### Search over thickness of a film with (111) faces for a specified work function of Ta (bcc)

The aim is to establish, by PBE calculations in VASP, the thickness of a film with (111) faces at which the work function of Ta (bcc) equals 3.772 eV to within 0.001 eV. All structures were first relaxed at the PBEsol level. Runs are limited to 4.7, 6.6, 8.5 and 10.4 Å, and no intermediate settings are available.

A first calculation at 8.5 Å yields 3.774 eV.

This is too high, and a single run does not show which way to go, so a second run was made at 6.6 Å. It gives 3.771 eV.

The value falls within tolerance, which concludes the search after two runs.